Using LDA in VASP 6.6.1, the biaxial strain in the (0001) plane was adjusted from run to run to bring the volume per atom of Na3LiS4 (P-3m1) to 19.92 Å³, within 0.08 Å³. The available settings are limited to -2.4, -1.2, 0, +1.2 and +2.4 %.

The search begins at +1.2 %, which yields 19.53 Å³. The value so far is too low. Since stretching a crystal usually gives it more volume, the next run used +2.4 %, which gave 19.91 Å³. The value is accepted, being within the tolerance, and the search ends.